Among 11 crystals of space group P4/mmm, we looked for a crystal whose maximum zone-centre phonon frequency without LO shift came to 766.3 cm⁻¹, to within 20.0 cm⁻¹, running PBEsol in VASP 6.6.1 for one candidate at a time. The table below gave the mean nearest-neighbour distance for every candidate, taken from earlier calculations.

```
candidate  mean nearest-neighbour distance (Å)
CsTlF2                                    2.87
BaSrH4                                    2.58
RuMo                                      2.72
YInN2                                     2.38
FeCo2Pt3                                  2.63
Al6CuW                                    2.71
Fe2PdRu                                   2.54
KMg4As2P                                  2.76
NbPtRh2                                   2.73
MgGaHC                                    2.19
VWSi4                                     2.54
```

Among crystals of space group P4/mmm, earlier results showed a larger mean nearest-neighbour distance mostly going with a lower maximum zone-centre phonon frequency without LO shift, and that guided which candidate we picked. Our first calculation was for Al6CuW and gave a maximum zone-centre phonon frequency without LO shift of 360.2 cm⁻¹. The value was too low. Next came YInN2, a crystal with a smaller mean nearest-neighbour distance (2.38 Å), and it gave 463.1 cm⁻¹. With the result below the target, we chose MgGaHC, which had a smaller mean nearest-neighbour distance at 2.19 Å, and got 758.3 cm⁻¹. This was the crystal we wanted, so we stopped there.